Longitudinal speed of sound as a selection criterion for crystals of space group P4/mmm that contain copper

Candidates are drawn from 15 crystals of space group P4/mmm that contain copper, and for each in turn the longitudinal speed of sound is calculated with MACE-MPA-0 in MACE. The aim is a value of 3.4 km/s, within 0.1 km/s.

Values of the mean nearest-neighbour distance from earlier calculations are given for each candidate in the table below.

```json
[
  {"candidate": "La2GaCu", "mean nearest-neighbour distance (Å)": 3.19},
  {"candidate": "AlCo6Cu", "mean nearest-neighbour distance (Å)": 2.50},
  {"candidate": "Al4CuIr", "mean nearest-neighbour distance (Å)": 2.54},
  {"candidate": "CaCuO2", "mean nearest-neighbour distance (Å)": 2.08},
  {"candidate": "Al2NiCu", "mean nearest-neighbour distance (Å)": 2.51},
  {"candidate": "NbCu6Mo", "mean nearest-neighbour distance (Å)": 2.58},
  {"candidate": "La2InCu", "mean nearest-neighbour distance (Å)": 3.24},
  {"candidate": "Al2CuIr", "mean nearest-neighbour distance (Å)": 2.58},
  {"candidate": "Ba2LaNbCu2O8", "mean nearest-neighbour distance (Å)": 2.17},
  {"candidate": "CoCu", "mean nearest-neighbour distance (Å)": 2.48},
  {"candidate": "Al5CuWMo", "mean nearest-neighbour distance (Å)": 2.63},
  {"candidate": "NiCu2Hg", "mean nearest-neighbour distance (Å)": 2.68},
  {"candidate": "CuGe3TeSe3", "mean nearest-neighbour distance (Å)": 2.78},
  {"candidate": "InNi2Cu", "mean nearest-neighbour distance (Å)": 2.63},
  {"candidate": "AlCuPt6", "mean nearest-neighbour distance (Å)": 2.75}
]
```

Within crystals of space group P4/mmm that contain copper, earlier work shows that a lower longitudinal speed of sound is mostly found together with a larger mean nearest-neighbour distance, and candidates are chosen accordingly.

The first calculation, for Al4CuIr, yields 5.6 km/s. The result exceeds the target. The next candidate is therefore La2GaCu, whose mean nearest-neighbour distance is larger at 3.19 Å, and it yields 3.4 km/s. This crystal meets the target within the tolerance and is the one sought, found after two runs.